At which biaxial strain in the (0001) plane does Hf5CN4 (R-3m) attain a volume per atom of 11.95 Å³ (tolerance 0.02 Å³)? This is addressed with PET-OMAD-S calculations performed in UPET 0.3.1. Calculations are available only at the following settings: 0, +1, +2 and +3 %.

The search starts at 0 %, giving 11.55 Å³. It is known that stretching a crystal usually gives it more volume. As the value so far is too low, the search moves to +2 %, which gives 11.82 Å³. The linear estimate is +3.0 %. The nearest setting, +3 %, is calculated next and gives 11.95 Å³. The target of 11.95 Å³ is thus reached within tolerance after three runs.